One of 10 crystals of space group I4/mmm that contain nitrogen is to be identified whose transverse speed of sound comes to 4.02 km/s, within 0.08 km/s. The candidates are calculated in turn with PET-MAD-S 1.6 in UPET 0.3.1.

The candidates are listed below with their mean atomic mass, which is known beforehand.

```
candidate  mean atomic mass (u)
Ti2VCN2                      31
Hf3C2N                       96
Zr3CN2                       52
ZrHf3N4                      85
Sc2AlGaN4                    30
Ti2Nb2C3N                    41
ZrHf4N5                      88
Hf4TiN5                      83
Ti2Nb2CN3                    42
Ti4CN2                       33
```

Among crystals of space group I4/mmm that contain nitrogen, a higher mean atomic mass has mostly gone with a lower transverse speed of sound in earlier results, and the choice is made accordingly.

The first calculation, for Ti2Nb2C3N, yields a transverse speed of sound of 5.27 km/s.

The result exceeds the target. The next candidate is therefore ZrHf3N4, whose mean atomic mass is higher at 85 u. Its result is 3.27 km/s.

The value lies below the target. Choosing a lower mean atomic mass, the next candidate is Zr3CN2 at 52 u, giving 4.64 km/s.

Since the value is too high, the search moves to a higher mean atomic mass and takes Hf4TiN5 (83 u), which yields 3.28 km/s.

The four runs made did not yield the wanted crystal. Its mean atomic mass is expected to lie between 52 u and 83 u, an estimate based on the results so far and on the rule that directed the search. Every untried candidate lies outside this interval. The closest value obtained was 4.64 km/s, for Zr3CN2.